The question is at which biaxial strain in the (100) plane the mean nearest-neighbour distance of Si3Ge3Sn2 (Cm) reaches 2.4462 Å, within 0.0010 Å. I answered it with GFN1-xTB calculations in tblite. We can only run the calculations at -1.6, -0.8, 0, +0.8 and +1.6 %.

At −0.8 %, the first run gives 2.4539 Å. The value so far is too high. Since stretching a crystal usually moves its atoms apart, the next run was −1.6 %, which gave 2.4467 Å. This lies within the tolerance of the target, which ends the search.